**Adjusting strain along [111] under uniaxial stress to reach a chosen maximum zone-centre phonon frequency without LO shift in FeSi (P2_13)**

Task: set the strain along [111] under uniaxial stress so that the maximum zone-centre phonon frequency without LO shift of FeSi (P2_13) is 510 cm⁻¹, within 2 cm⁻¹. Method: PBEsol. Program: VASP. Only the settings -4.5, -3, -1.5 and 0 % can be computed.

Start at 0 %. The run gives 482 cm⁻¹. The first run used a setting at one end of the range. Its value was too low. Only settings on one side remain. The next run uses −1.5 %. It gives 495 cm⁻¹. A straight line through the last two runs reaches the target at about −3.2 %. The nearest available setting is −3 %. It gives 510 cm⁻¹. This lies within the tolerance. The search is complete after three runs.